Finding the right pressure for a chosen band gap in Si2N2O (Cmc2_1)

The goal is a band gap of 8.02 eV for Si2N2O (Cmc2_1), give or take 0.03 eV. The question is what pressure gets there. We use GLLB-SC calculations in GPAW to find out. The crystal structures were relaxed beforehand with a different method, PBEsol. Runs were possible at a fixed set of settings only. These were 0, 5, 10 and 20 GPa.

The first run is at 5 GPa. It gives 8.47 eV. That is too high. One run does not show which way to go, so we try 10 GPa. It gives 8.54 eV. The value moved away from the target. The next run is at 0 GPa, in the other direction. The result is 8.03 eV. The value is within the tolerance. No further runs are needed.